We sought the strain along [111] under uniaxial stress at which the mean nearest-neighbour distance of SrGe2PbO6 (Fm-3m) reaches 2.096 Å, within 0.001 Å, using SevenNet-0 calculations in SevenNet. Only the settings -1.5, -0.75, 0, +0.75 and +1.5 % are accessible in the present set of runs.

Starting from -1.5 %, we obtain 2.091 Å.

At this stage the result was too low. It is known that stretching a crystal usually moves its atoms apart, so 0 % was chosen next, giving 2.101 Å.

From a straight line through the two most recent points, the target lies at roughly -0.75 %. At -0.75 %, the closest setting available, we obtain 2.096 Å.

The result agrees with the target of 2.096 Å within the tolerance, so the search stopped here.